This search seeks the thickness of a film with (11-20) faces at which the net spin moment per atom of NaCoO2 (R-3m) equals 0.405 μB within 0.020 μB, computed with HSE06 in VASP 6.6.1. Geometries come from an earlier relaxation with r2SCAN. Calculations are available only at 4.3, 5.8, 7.2 and 8.7 Å.

At 5.8 Å, the result is 0.500 μB.

This is too high, and one run does not show the direction, so a second run follows at 7.2 Å. It gives 0.400 μB. This meets the target of 0.405 μB within tolerance, ending the search after two runs.